Here we search for the strain along [111] under uniaxial stress that gives AlB3P4 (P-43m) a minimum direct gap of 0.809 eV, within 0.005 eV, using PBEsol in VASP 6.6.1. Only the settings 0, +0.5, +1 and +1.5 % are available for runs.

A first run at +1.5 % gives 0.730 eV. The first result, taken at an end of the range, was too low. That leaves settings on one side only, so we go on with +1 %, which yields 0.770 eV. A straight line through the last two runs reaches the target at about +0.51 %. The nearest available setting is +0.5 %, which gives 0.807 eV. This meets the target within the tolerance, and the search ends.